The question was at which share of Sc replaced by Ga the volume per atom of Sc3AlO6 (R3) reaches 10.32 Å³, within 0.06 Å³. It was answered by calculations with PBE in ABINIT 10.8.3. The answer has to be looked for among 0, 33.3, 66.7 and 100 %, since runs are possible at these settings only.

The search was started at 66.7 %, where 10.20 Å³ was obtained. Too low a value was obtained, and one run does not show which way to go. A second run at 0 % gave 11.02 Å³. The results at 0 % and 66.7 % lie on either side of the target. A run at 33.3 %, in between, gave 10.51 Å³. The search ended without a suitable setting. The results for 33.3 % and 66.7 %, which are neighbours among the available settings, enclose the target of 10.32 Å³, yet both lie outside the tolerance. 66.7 % comes closest, at 10.20 Å³, and linear interpolation between the two gives about 54 % for the target.